The question is at which thickness of a film with (11-20) faces the electron affinity of MgZnSe2 (P3m1) reaches 3.65 eV, within 0.02 eV. It is answered by PBEsol calculations in VASP 6.6.1. Only the settings 4.1, 6.1, 8.2 and 10.2 Å can be used for the runs.

A first run at 4.1 Å gives 3.34 eV. Too low a value was returned by the first run, made at an extreme setting. This left settings on a single side, of which 6.1 Å was taken next. It gave 3.48 eV. The last step went the right way but not far enough, so 8.2 Å is tried next. It gives 3.66 eV. This result is accepted, as it falls within the tolerance of the target. The search required three runs.